Task: find the strain along [001] under uniaxial stress at which GeS2 (I-42d) has a uniaxial stress of -0.34 GPa, within 0.06 GPa. The runs use HSE06 in the unnamed code. The available settings are -3, -1.5, +1.5 and +3 %, and no others.

First run: +1.5 %. Result: 0.30 GPa. So far the value is too high. Since more stretching needs more tensile stress, we move to -3 %. The result is -0.59 GPa.

From the last two runs, a straight line puts the target at about -1.7 %. The nearest setting is -1.5 %. There we get -0.30 GPa. The value lies within the tolerance, so we stop.